# Screening crystals that contain caesium for a specified minimum direct gap

Which of 8 crystals that contain caesium has a minimum direct gap of 1.215 eV, within 0.200 eV? The minimum direct gap is calculated for one candidate at a time with PBE+D3(BJ) in SIESTA. The structures used here come from an earlier relaxation with PBEsol.

Known values of mean atomic mass for the candidates:

```
candidate	structure	mean atomic mass (u)
Cs2RbInF6	Fm-3m	58.01
Cs2Ag4IBrCl4	Pm	87.16
CsRbPb2I6	P4/mmm	139.42
CsRbPb2Br6	P4/mmm	111.22
CsRbPb2Cl6	P4/mmm	84.55
Cs2SnF6	P-3m1	55.39
Cs3I2Br	Cmmm	122.07
CsPbBr3	Pnma	115.96
```

Earlier results for crystals that contain caesium show that those with a higher mean atomic mass mostly have a smaller minimum direct gap. This guides the choice. First calculated: CsPbBr3, at 2.975 eV. This is too high, so the next candidate has a higher mean atomic mass: CsRbPb2I6, with 139.42 u. It gives 1.243 eV. This is the crystal sought, and the search ends.